Volume per atom of Sr2MgNb2PbO9 (P-3m1) as a function of pressure

The search described here concerns the pressure at which the volume per atom of Sr2MgNb2PbO9 (P-3m1) attains 11.839 Å³, allowing a deviation of 0.070 Å³. It relies on calculations with PBE, run in the unnamed plane-wave code. For this purpose, computations are limited to the values 0, 5, 10, 15 and 20 GPa.

At 0 GPa, the first run produces a value of 13.252 Å³. It is known that pressure lowers the volume per atom. As the value at this stage is too high, the search proceeds to 5 GPa, which gives 12.809 Å³.

A linear estimate based on the last two results places the target near 15.9 GPa. The run is therefore made at 15 GPa, the closest available setting, and yields 12.119 Å³. A straight line fitted to the last two values meets the target at approximately 19.1 GPa. The run at 20 GPa, the setting closest to this estimate, returns 11.838 Å³. The value falls within the accepted tolerance, which brings the search to an end after four runs.